At which strain along [11-20] under uniaxial stress does AlBN2 (P3m1) have a band gap of 5.20 eV, within 0.01 eV? To be answered by HSEsol calculations in VASP 6.6.1. Structures relaxed beforehand with PBEsol. Runs are available only at -3, -2, -1 and 0 %.

At -3 %: 5.12 eV. Result of the first run is below the target. That run already sat at the limit of the range, so the search can only move one way. -2 % gives 5.20 eV. At -2 %: 5.20 eV. Meets 5.20 eV. Search closed after two runs.